Screening of crystals of space group I4/mmm for a target density

Calculations with PBE in VASP are made, candidate by candidate, to find which of 12 crystals of space group I4/mmm reaches a density of 6.7 g/cm³ within 0.2 g/cm³.

Values of mean atomic mass, already known, are tabulated for the candidates below.

| candidate | mean atomic mass (u) |
|---|---|
| CdOs2 | 164.29 |
| Sb3O | 95.32 |
| Sc3Re | 80.27 |
| Pd2PtS3 | 84.02 |
| Na2Li2ZrP2 | 30.43 |
| In2Ge | 100.76 |
| B3P | 15.85 |
| CdSn2 | 116.61 |
| AlAs3 | 62.94 |
| Y3Ti | 78.65 |
| ScSiP | 34.67 |
| LuPd2O2 | 83.96 |

The choice is guided by earlier results for crystals of space group I4/mmm, in which a higher mean atomic mass mostly came with a higher density. A value of 1.7 g/cm³ is calculated for the first candidate, Na2Li2ZrP2. A higher mean atomic mass is sought because the last value is too low. The candidate LuPd2O2 (83.96 u) is taken and gives 9.0 g/cm³. A linear estimate from the last two results places the target at a mean atomic mass near 67.09 u. The closest remaining candidate is AlAs3, at 62.94 u, which yields 5.5 g/cm³. By linear estimate, the target corresponds to a mean atomic mass of about 70.15 u. The next candidate is therefore Y3Ti, whose mean atomic mass is 78.65 u. It gives 4.7 g/cm³. The value obtained for Y3Ti moved in the wrong direction, so the mean atomic mass alone does not decide the outcome. Further candidates are calculated. As the last value lies below the target, Sc3Re, with a higher mean atomic mass of 80.27 u, follows. It yields 6.8 g/cm³. The target of 6.7 g/cm³ is met, so this is the crystal that was looked for.